The task is to find, among 13 films that contain arsenic, a crystal whose ionisation energy is 5.345 eV to within 0.040 eV. I run PBE calculations in the unnamed plane-wave code for one candidate after another. For each candidate, the band gap is known from earlier calculations and is given here.

```
candidate           crystal structure                     film  band gap (eV)
Al5GaAs6(10-10)                  P31m                   12.1 Å            1.3
In2AsP(11-20)                     R3m                    6.4 Å            0.6
Ga3As2P(100)                    I-4m2                    8.0 Å            1.1
AlAs(110)                 zinc blende                   16.2 Å            1.0
In4SbAs3(11-20)                  P3m1                   11.1 Å            0.6
Al4SbAsP2(11-20)                  R3m                    8.1 Å            0.9
Ga4SbAs2P(010)                     Cm                   10.3 Å            0.8
In3SbAs2(110)                       –  13 Å, Sb at the surface            0.3
AlGa2As2P(11-20)                 P3m1                    8.0 Å            1.2
AlIn4Sb3As2(11-20)                R3m                    6.8 Å            0.4
Al3As2P(11-20)                   P3m1                   10.0 Å            0.9
Al2Ga2AsP3(010)                    Cm                    7.9 Å            1.3
AlInBiAs(11-20)                   R3m                   15.6 Å            0.2
```

Within films that contain arsenic, the earlier data show that a larger band gap usually means a higher ionisation energy. This guides which crystal I look at next.

My first calculation is for Al4SbAsP2(11-20), and it gives 5.166 eV.

That is too low, so I turn to a crystal with a larger band gap: Ga3As2P(100), whose band gap is 1.1 eV. It gives 5.047 eV.

Contrary to the rule of thumb, Ga3As2P(100) takes the value further from the target. Evidently the band gap does not decide everything, and I continue. Since the value is too low, I choose a crystal with a larger band gap, namely Al5GaAs6(10-10) at 1.3 eV. Its result is 5.320 eV.

This crystal meets the requirement, so no further candidates need to be checked.